The aim was to find, among 12 crystals that contain lithium, one whose maximum zone-centre phonon frequency without LO shift is 551 cm⁻¹ to within 20 cm⁻¹. I used PBEsol in the unnamed code and calculated one candidate at a time.

The table below lists the bulk modulus of each candidate, taken from earlier calculations.

```
candidate,structure,bulk modulus (GPa)
NaLiAl2Se4,C222_1,27
Li7Mg,P-6m2,16
LiMg,CsCl type,26
Li3BiSe3,R3c,23
LiAgB2Te4,I-4,55
LiPTeO6,Imma,148
Li2ZnSiSe2S2,C2,46
LiMgAs,P4/nmm,53
Li2BeSnS4,I-4,46
LiTaTeO6,Imma,114
Li2NbVO6,R-3,149
Li2WSnO6,P4/m,150
```

Among crystals that contain lithium, earlier results show that those with a higher bulk modulus mostly have a higher maximum zone-centre phonon frequency without LO shift. I used this to guide the choice.

1. For the first candidate, Li3BiSe3, the maximum zone-centre phonon frequency without LO shift is 402 cm⁻¹.
2. The result lies below the target, so the next candidate was LiAgB2Te4, with a higher bulk modulus of 55 GPa. Its result is 537 cm⁻¹.

I therefore take this crystal as the answer to the search, after two runs in total.